Biaxial strain in the (001) plane required for a target in-plane stress in Pt2SiGe (Pmc2_1)

Calculations with PBE in GPAW 26.7.0 determine the biaxial strain in the (001) plane at which the in-plane stress of Pt2SiGe (Pmc2_1) comes to 1.992 GPa, within 0.400 GPa. Runs are available only at -2, -1, +1 and +2 %.

A first calculation at +2 % yields 4.101 GPa.

It is known that more stretching needs more tensile stress. The value so far being too high, -1 % was chosen next and gave -2.191 GPa.

A straight line through the last two runs reaches the target at about +1.0 %. The nearest available setting, +1 %, gives 2.206 GPa.

This meets the target of 1.992 GPa within the tolerance, and the search stops after three runs.